We ask at which biaxial strain in the (001) plane the density of Co2Ni3Si10 (I4/mmm) reaches 5.01 g/cm³, within 0.01 g/cm³, and answer with PBEsol calculations in the unnamed code. Runs are available at -4.5, -3, -1.5 and 0 % and at no other setting.

At −1.5 %, the first calculation yields 5.07 g/cm³.

The value so far is too high. Since stretching a crystal usually lowers its density, the search moves to 0 %, which gives 5.01 g/cm³. At 0 %, we obtain 5.01 g/cm³, within the tolerance of the target, after two runs.